Reaching a chosen mean nearest-neighbour distance in LuScSi2O7 (C2) by adjusting pressure

At which pressure does the mean nearest-neighbour distance of LuScSi2O7 (C2) reach 1.724 Å, within 0.001 Å? To answer this, calculations with PBEsol in GPAW are run at several settings. A run is possible at each of 0, 2, 4 and 8 GPa, and these are the only settings we can use.

We begin at 2 GPa, where the calculation yields 1.729 Å.

The result up to this point is too high. It is known that pressure usually brings the atoms closer together, so the setting has to be shifted accordingly, and with 4 GPa the calculation gives 1.724 Å. That is within the tolerance around the target of 1.724 Å, which brings the search to an end.